A step-by-step screen of films that contain lithium for a wanted ionisation energy

Here we search among 10 films that contain lithium for a crystal with an ionisation energy of 5.788 eV, give or take 0.200 eV. Each candidate is calculated separately with LDA in VASP.

For each candidate we also know the mean nearest-neighbour distance from previous calculations. These values are collected in the following table.

```
candidate,crystal structure,film,mean nearest-neighbour distance (Å)
RbLiO(11-20),P6_3/mmc,3.4 Å,2.0033
LiAsO3(11-20),R-3,9.6 Å,1.8088
Li3Zn2SbO6(010),C2/m,4.5 Å,1.9293
Li2HfO3(100),C2/m,14.0 Å,1.9726
SrLiSb(010),Pnma,9.5 Å,2.8459
Li2CuO2(010),Immm,3.6 Å,1.8431
Li3AlGa2O6(100),C2/m,4.3 Å,1.8252
Li2NbBiO6(11-20),R-3,7.7 Å,1.9160
LiBSe2(11-20),P3m1,8.8 Å,2.0849
LiSi2N3(110),Cmc2_1,9.1 Å,1.7309
```

Earlier work on films that contain lithium shows a trend that helps here, since a larger mean nearest-neighbour distance tends to come with a lower ionisation energy. Following this trend, we can pick the next candidate more sensibly.

1. We begin with SrLiSb(010), whose ionisation energy comes out as 3.268 eV.
2. To bring the value up toward the target, we pick a crystal with a smaller mean nearest-neighbour distance, namely LiBSe2(11-20) with 2.0849 Å. It yields 4.629 eV.
3. The result is too low. Following our rule, we turn to Li2NbBiO6(11-20), which has a smaller mean nearest-neighbour distance of 1.9160 Å, and obtain 7.288 eV.
4. A linear estimate from the last two results gives a mean nearest-neighbour distance of about 2.0113 Å. The closest remaining candidate is RbLiO(11-20), at 2.0033 Å. The result is 2.102 eV.
5. Estimate by straight line: mean nearest-neighbour distance ≈ 1.9413 Å. Next Li3Zn2SbO6(010) (1.9293 Å): 5.811 eV.

That is close enough to 5.788 eV, which makes this crystal the one we wanted. We needed five runs to find it.